The biaxial strain in the (111) plane at which BP (zinc blende) reaches a given volume per atom

This part of the data set asks at which biaxial strain in the (111) plane the volume per atom of BP (zinc blende) reaches 11.236 Å³, within 0.040 Å³. The answer comes from calculations with SOGGA in VASP 6.6.1. The settings covered by the runs are -3.6, -2.4, -1.2 and 0 %. No other settings can be checked with this data.

The first setting tried is 0 %, and the result is 11.468 Å³. At this point the value is too high. The search continues on the side given by the fact that stretching a crystal usually gives it more volume, which leads to −2.4 % and a result of 10.986 Å³.

A linear estimate from the last two runs gives about −1.2 %. The next run is therefore at −1.2 %, the nearest available setting, and the result is 11.225 Å³. This is within the tolerance, and the search ends after three runs.